## A target elastic constant C33 among crystals of 5 elements

The question is which of 9 crystals of 5 elements reaches an elastic constant C33 of 89.66 GPa, to within 8.00 GPa. Each candidate is calculated in turn using SevenNet-0 in SevenNet. Values of formation energy from earlier calculations are collected for all candidates in the following table.

| candidate | formation energy (eV/atom) |
|---|---|
| Sc2AlGa3In2O12 (R3) | -2.33 |
| LuScAlInO6 (R3) | -2.87 |
| BaSrHfSnO6 (P4/nmm) | -2.82 |
| Li2Pt4BiAsO8 (P4mm) | -0.98 |
| RbCaCO3F (P-6m2) | -2.45 |
| MgZnSiGeO6 (R3) | -2.15 |
| BaHfSnPbO6 (P4/mmm) | -2.41 |
| YZr3HfAlN2 (P3m1) | -1.03 |
| MgZn2Cd3Se2S4 (P3m1) | -0.77 |

Among crystals of 5 elements, a higher formation energy has mostly come with a lower elastic constant C33 in earlier results. The search used this to decide which candidate to try.

1. We start with BaHfSnPbO6, which gives an elastic constant C33 of 284.29 GPa.
2. Since the value is too high, the next candidate is MgZn2Cd3Se2S4, with a higher formation energy of -0.77 eV/atom. Its result is 91.92 GPa.

The target is met by MgZn2Cd3Se2S4, with 91.92 GPa. The search took two runs.